The question to be answered is at which share of S replaced by Se the lattice parameter a of Cd4TeS3 (Amm2) reaches 4.4000 Å, within 0.0100 Å. It is answered by calculations with PET-OMat-S in UPET 0.3.1. The settings at which a calculation may be performed are restricted to 0, 33.3, 66.7 and 100 %.

A starting value of 4.4175 Å is obtained at 66.7 %. This is too high, and from a single run the direction of the next step cannot be known. A second run is therefore made at 100 %, giving 4.4673 Å. The last step went the wrong way, so the setting is moved to the other side, to 33.3 %. This gives 4.3700 Å. No setting meets the tolerance. The neighbouring settings 33.3 % and 66.7 % give results on either side of 4.4000 Å, and the nearer of them, from 66.7 %, is 4.4175 Å. Linear interpolation between the two places the target at about 54 %.